### Matching a target maximum zone-centre phonon frequency without LO shift within crystals of space group R3m

Question: which of 9 crystals of space group R3m has a maximum zone-centre phonon frequency without LO shift of 629.0 cm⁻¹, within 10.0 cm⁻¹? The maximum zone-centre phonon frequency without LO shift is calculated with MACE-MPA-0+D3(BJ) in MACE, one candidate at a time.

Each candidate's bulk modulus, taken from earlier calculations:

```
candidate   bulk modulus (GPa)
ZnSiN2                  178.19
Al7Sb3As4                73.15
Al5SbAs2P2               86.70
Al2SeS                   36.51
MgCdSeS                  52.13
YSc3AlN5                205.42
YSc3InN5                187.08
InSe                     26.63
Y2AlInN4                184.35
```

The choice is guided by earlier results for crystals of space group R3m: a higher bulk modulus has mostly come with a higher maximum zone-centre phonon frequency without LO shift.

Al7Sb3As4 comes first. Its maximum zone-centre phonon frequency without LO shift is 360.4 cm⁻¹. To go up, the next choice is ZnSiN2, whose bulk modulus of 178.19 GPa is higher. It gives 990.9 cm⁻¹. This is too high. The next candidate should have a lower bulk modulus. Al5SbAs2P2, at 86.70 GPa, gives 456.7 cm⁻¹. Outcome: none. By the search rule and the results so far, the bulk modulus should lie between 86.70 GPa and 178.19 GPa. No remaining candidate has a bulk modulus in that interval. The nearest value came from Al5SbAs2P2 (456.7 cm⁻¹).